Using PBE in GPAW, I searched for the pressure that brings the volume per atom of CaGa5 (F-43m) to 20.183 Å³, within 0.080 Å³. Runs can be done at 0, 0.5, 1 and 2 GPa and at no other setting.

The first run, at 0 GPa, gave 20.812 Å³. The value so far is too high. Since pressure lowers the volume per atom, I moved to 0.5 GPa, which gave 20.597 Å³. The last two runs put the target at about 1.46 GPa on a straight line. At 1 GPa, the nearest available setting, I got 20.393 Å³. The direction was right, but the step was too short, so the next run was at 2 GPa. It gave 20.018 Å³. This search ended without a match. 1 GPa and 2 GPa are next to each other among the available settings, and their results enclose 20.183 Å³, yet both fall outside the tolerance. I record 2 GPa as the closest, with 20.018 Å³. Interpolating linearly between them puts the target at about 1.56 GPa.